Selecting from crystals with the cubic perovskite structure by their longitudinal speeds of sound

This section searches 10 crystals with the cubic perovskite structure for a crystal with a longitudinal speed of sound of 4.94 km/s, to within 0.20 km/s. Each candidate in turn is calculated in SevenNet with SevenNet-0.

Earlier calculations give the volume per atom of each candidate, as listed in the following table.

| candidate | volume per atom (Å³) |
|---|---|
| YCuO3 | 10.83 |
| CsCdF3 | 19.06 |
| TaHgO3 | 13.05 |
| CsCdBr3 | 35.44 |
| CsCdI3 | 44.09 |
| TaZnO3 | 12.78 |
| LaCuO3 | 11.61 |
| SrTiO3 | 12.27 |
| CsCdCl3 | 30.48 |
| SrPbO3 | 15.79 |

For crystals with the cubic perovskite structure, earlier results link a larger volume per atom to a lower longitudinal speed of sound in most cases. The choice of the next candidate follows this rule.

We begin with CsCdF3, which gives 4.01 km/s. The result lies below the target. The next candidate therefore has a smaller volume per atom, namely TaZnO3 at 12.78 Å³, and gives 5.93 km/s. A straight line through the last two results puts the target at a volume per atom of about 16.02 Å³. Of the crystals left, SrPbO3 comes nearest, at 15.79 Å³, and gives 5.02 km/s. That matches the target of 4.94 km/s within the tolerance, so this is the crystal that was looked for.